# Selection from crystals of space group Pm-3 by Debye temperature

The search covers 10 crystals of space group Pm-3, with a target Debye temperature of 317.8 K and a tolerance of 4.0 K. The Debye temperature of one candidate at a time is calculated with SevenNet-0 in SevenNet 0.13.0.

The mean atomic mass of each candidate is already known and is listed below.

| candidate | mean atomic mass (u) |
|---|---|
| AlPtMo6 | 100 |
| Nb6GaPt | 103 |
| Nb6GaPb | 104 |
| Nb6CoRh | 90 |
| V6SnSb | 68 |
| V6AlSn | 56 |
| Nb6BiSb | 111 |
| V6SiSn | 57 |
| V6GeSn | 62 |
| Nb6AlIn | 87 |

In earlier results for crystals of space group Pm-3, the Debye temperature is mostly lower when the mean atomic mass is higher. This relation is used to select the next candidate. The calculation for Nb6CoRh, chosen first, gives a Debye temperature of 303.8 K. The value lies below the target, so Nb6AlIn, whose mean atomic mass is lower at 87 u, is calculated next. It gives 315.2 K. This matches the target within the tolerance, so this crystal is the one sought.